Our question: at what pressure does the volume per atom of YMg3Si2 (P6/mmm) reach 20.248 Å³, within 0.030 Å³? We answer it with PBE calculations in VASP 6.6.1. Keep in mind that we cannot pick any setting we like. Runs exist for 0, 0.5, 1 and 1.5 GPa and nothing else.

Our starting point is 0 GPa. There the value is 20.737 Å³. Physics tells us that pressure lowers the volume per atom. The value is too high, so we step to 0.5 GPa. The result is 20.563 Å³. Draw a straight line through the last two runs. It reaches the target at about 1.41 GPa. The nearest available setting is 1.5 GPa. It gives 20.234 Å³. This is close enough to the target of 20.248 Å³. We stop here.